We want the pressure that brings the maximum zone-centre phonon frequency without LO shift of Ta2O5 (Cmmm) to 892.6 cm⁻¹. A deviation of up to 3.0 cm⁻¹ is accepted. The runs use PBEsol, in VASP. We can only run the calculations at 0, 2.5, 5 and 7.5 GPa.

Run one, at 0 GPa, returns 855.0 cm⁻¹. The first setting was the outermost one available. Its value was too low. So the remaining choices all lie on one side. We try 5 GPa next and obtain 890.7 cm⁻¹. This meets the target of 892.6 cm⁻¹. We stop here.